This page records a search among 10 crystals of space group Cm for a minimum direct gap of 0.9 eV (tolerance 0.1 eV). Calculations were done one by one with HSE06@PBE in GPAW. All structures come from an earlier relaxation with PBE.

This table gives the mean atomic mass of each candidate, known before the search.

| candidate | mean atomic mass (u) |
|---|---|
| AlBi3O6 | 75 |
| Zn6TeS5 | 57 |
| GeSnSb4Se8 | 94 |
| Y2In3BP6 | 60 |
| Si11Sn | 36 |
| Be3HgS4 | 44 |
| AlGa3SbAs3 | 73 |
| Y2AlBN4 | 34 |
| Na2TaNbO6 | 42 |
| YAl2InN4 | 39 |

I chose the next candidate using a trend from earlier results for crystals of space group Cm: where the mean atomic mass is higher, the minimum direct gap is mostly smaller. I started with Be3HgS4, which gives 2.9 eV. Since the result is above the target, I picked AlGa3SbAs3, with a higher mean atomic mass of 73 u. Its result is 0.7 eV. Below the target, so I went to a lower mean atomic mass. Y2In3BP6 (60 u) gives 0.9 eV. This is the crystal I was looking for, so the search ends here.